Using LDA in SIESTA 5.4.2, we look for the strain along [100] under uniaxial stress that brings the volume per atom of Zn2Hg2TeSe3 (Pm) to 26.67 Å³, within 0.02 Å³. Calculations are available at -2.4, -1.2, 0, +1.2 and +2.4 % and at no other settings.

At 0 %, the first run gives a value of 26.51 Å³.

At this point the value is too low. It is known that stretching a crystal usually gives it more volume, so the search moves to +2.4 %. The result there is 26.67 Å³. This is within the tolerance, so the search ends after two runs.